We sought the biaxial strain in the (001) plane at which the in-plane stress of La2C3 (I-43d) reaches 2.95 GPa, within 0.30 GPa. The in-plane stress was calculated with PET-MAD-S 1.6 in UPET 0.3.1. Only -1.6, -0.8, +0.8 and +1.6 % are available as settings for the runs.

At +0.8 %, the result is 1.42 GPa.
It is known that more stretching needs more tensile stress. The result so far was too low, so the next setting was +1.6 %. This gave 2.77 GPa.
The target was 2.95 GPa, and this result is within the tolerance. The search ended after two runs.